Which value of the pressure gives MgO (rock salt) the wanted mean nearest-neighbour distance

Using PBE+D3(BJ) in VASP, we searched for the pressure at which MgO (rock salt) has a mean nearest-neighbour distance of 2.0879 Å, within 0.0020 Å. Only 0, 3, 6 and 9 GPa are available as settings for the runs.

The run at 0 GPa gives 2.0996 Å. The current result is too high. Because pressure usually brings the atoms closer together, the search moved to 3 GPa, which gave 2.0873 Å. The target was 2.0879 Å, and this result is within the tolerance. The search ended after two runs.